Dependence of the mean nearest-neighbour distance of AlWO4 (Cmmm) on the strain along [010] under uniaxial stress

I looked for the strain along [010] under uniaxial stress at which the mean nearest-neighbour distance of AlWO4 (Cmmm) reaches 1.9103 Å, within 0.0010 Å, by calculating it with PET-OMAD-S in UPET 0.3.1. Only -1.5, -0.75, 0, +0.75 and +1.5 % can be used as settings.

The first run, at 0 %, gives 1.9018 Å.

At this point the result was too low. It is known that stretching a crystal usually moves its atoms apart, so the next run used +0.75 % and gave 1.9064 Å.

A straight line through the last two runs reaches the target at about +1.39 %. The nearest available setting is +1.5 %, which gives 1.9110 Å.

This is within the tolerance of the target, so I stopped the search here.